Volume per atom of MgZn2O3 (P3m1) as a function of biaxial strain in the (10-10) plane

At which biaxial strain in the (10-10) plane does the volume per atom of MgZn2O3 (P3m1) reach 11.840 Å³, within 0.010 Å³? This is determined by calculations with rigid-ion Morse in LAMMPS. No settings other than -0.75, 0, +0.75 and +1.5 % were considered in the calculations.

The search is started at +1.5 %, where 11.905 Å³ is obtained. The next run used 0 %, which gave 11.771 Å³. This setting was chosen on the side indicated by physics, since stretching a crystal usually gives it more volume and the preceding value was too high.

The last two runs, joined by a straight line, place the target at about +0.77 %. At +0.75 %, the nearest setting available, 11.839 Å³ is obtained. This value lies within the tolerance, so the search was concluded after three runs.

A complete record of the runs, arranged in the order in which they were made, is given in the table below.

\begin{tabular}{lr}
\hline
strain (\%) & volume per atom (Å³) \\
\hline
1.5 & 11.905 \\
0 & 11.771 \\
0.75 & 11.839 \\
\hline
\end{tabular}